Goal of this workflow: a volume per atom of 23.718 Å³ (within 0.040 Å³) for Si5Ge2Sn3 (Cm), reached by adjusting the biaxial strain in the (001) plane. Each run is an LDA calculation in CP2K 2026.2. Calculations are possible at 0, +1, +2 and +3 %, and at no other settings.

The first run, at 0 %, gives 23.418 Å³. So far the value is too low, and stretching a crystal usually gives it more volume. That points to +2 % as the next setting, and it gives 24.000 Å³. A straight line through the last two runs reaches the target at about +1.0 %. The nearest available setting is +1 %, which gives 23.709 Å³. That is close enough to 23.718 Å³, and the search ends after three runs.